Searching crystals of space group R3m that contain phosphorus for a chosen elastic constant C13

We have 9 crystals of space group R3m that contain phosphorus and want one with an elastic constant C13 of 36.36 GPa, within 1.00 GPa. The elastic constant C13 is calculated for one candidate at a time, with PET-MAD-S 1.6+D3(BJ) using UPET 0.3.1. The following table shows the formation energy of the candidates, as found in earlier calculations.

```
candidate   formation energy (eV/atom)
SnPbAsP                        -0.0230
SnPbSbP                         0.0486
Ga5Sb2P3                       -0.3236
Al2GaIn2P5                     -0.5032
Al5Sb2P3                       -0.4395
SnPbBiP                         0.0924
AlGa3In3P7                     -0.4434
Al8As5P3                       -0.6351
LuAgPF                         -1.7368
```

Earlier results for crystals of space group R3m that contain phosphorus show that those with a higher formation energy mostly have a lower elastic constant C13, and this guides the choice of candidates.

Our first choice is LuAgPF, and its elastic constant C13 turns out to be 58.25 GPa. This is above the target. A higher formation energy should help. Al8As5P3 has a formation energy of -0.6351 eV/atom, and its result is 36.75 GPa. That is close enough to 36.36 GPa, and the search ends with this crystal.